## Tuning the strain normal to the plane of Fe5Si3 (P6_3/mcm) by biaxial strain in the (0001) plane

We ask at which biaxial strain in the (0001) plane the strain normal to the plane of Fe5Si3 (P6_3/mcm) reaches -0.503 %, within 0.100 %, and answer with PBE calculations in Quantum ESPRESSO 7.5. Runs are available at -2, -1, +1 and +2 % and at no other setting.

We start at +2 % and obtain -0.915 %. With the value too low, the study turns to the side that the physics favours, because a crystal that is stretched in a plane usually gets thinner across it. It runs +1 % and obtains -0.456 %. The result lies within the tolerance, which ends the search after two runs.